**Setting the lattice parameter a of ZnSe (wurtzite) by adjusting the share of Zn replaced by Hg**

The aim is to find the share of Zn replaced by Hg at which the lattice parameter a of ZnSe (wurtzite) equals 4.27 Å to within 0.02 Å. I use r2SCAN calculations carried out with VASP. Only the settings 0, 25, 50, 75 and 100 % could be computed, so the answer has to be chosen from among them.

I begin at 25 %, where I find 4.08 Å. The value so far falls short of the target. To find the right direction, I make a second run at 0 % and find 4.00 Å. Drawing a straight line through the two most recent results, I place the target at about 84 %. The calculation at 75 %, the closest setting available, yields 4.27 Å. The result agrees with 4.27 Å within the tolerance, which concluded the search. In total I made three runs.

All calculations described above appear in the following table, in the order they were made.

```
share replaced (%)  a (Å)
25                   4.08
0                    4.00
75                   4.27
```